Among 13 crystals that contain oxygen, we look for one with a transverse speed of sound of 1.8 km/s, within 0.1 km/s. The transverse speed of sound is calculated with PBEsol in VASP 6.6.1 for one candidate after another. We start from values of volume per atom that were already calculated for every candidate:

```
candidate          structure  volume per atom (Å³)
SrGeO3      cubic perovskite                  11.0
YGaO3                   Pnma                  10.9
NaSbO2                  R-3m                  14.2
MgZnIn4O8              F-43m                  12.8
Ga2InCu3O6              C2/m                  11.8
Sr2ZrTiO6               P4/m                  12.8
K2TaBiO6               Fm-3m                  13.6
Li8GeO6                  R-3                   8.0
LuYAl2O6                  R3                  11.1
ZnWO4                  F-43m                  25.9
Zn3CuO4                Pm-3m                   9.6
KLaHfO4               P4/nmm                  15.4
NaPbO2                P4/mmm                  13.7
```

A useful guide comes from earlier results for crystals that contain oxygen. Those with a larger volume per atom mostly have a lower transverse speed of sound, so we pick candidates with this in mind.

The first candidate is Li8GeO6, and its transverse speed of sound comes out as 4.7 km/s.

The value lies above the target. Moving to a larger volume per atom, we calculate ZnWO4, whose volume per atom is 25.9 Å³, and get 1.8 km/s.

This crystal meets the requirement, which completes the search.